# Searching among crystals of space group P-6m2 that contain nitrogen for a given volume per atom

Here we search 12 crystals of space group P-6m2 that contain nitrogen for a volume per atom of 15.4 Å³, allowing 0.3 Å³ either way. Every calculation is a PBE+D3(BJ) run in VASP 6.6.1, made for one candidate before moving on.

Each candidate's mean atomic mass is available in advance, and the values are set out below.

| candidate | mean atomic mass (u) |
|---|---|
| Al6PN5 | 21.9 |
| HgGeN2 | 75.3 |
| AlIn3N4 | 53.4 |
| Ga6PN5 | 43.3 |
| ScB3N4 | 16.7 |
| AlGa3B4As4N4 | 39.7 |
| BeGeN2 | 27.4 |
| B4PN3 | 14.5 |
| AlGa2N3 | 34.7 |
| HgSnN2 | 86.8 |
| B6PN5 | 13.8 |
| LiNbNCl | 37.3 |

We are guided by earlier results for crystals of space group P-6m2 that contain nitrogen: within this group, a higher mean atomic mass mostly goes with a larger volume per atom. We begin with LiNbNCl, and its volume per atom is found to be 12.6 Å³. To bring the value up, we move to Ga6PN5, whose mean atomic mass of 43.3 u is higher. Its result is 16.9 Å³. The straight line through the last pair of results reaches the target at a mean atomic mass of about 41.2 u. We therefore take AlGa3B4As4N4, whose mean atomic mass is 39.7 u, and find 15.6 Å³. This crystal is therefore the one we wanted, found after three runs.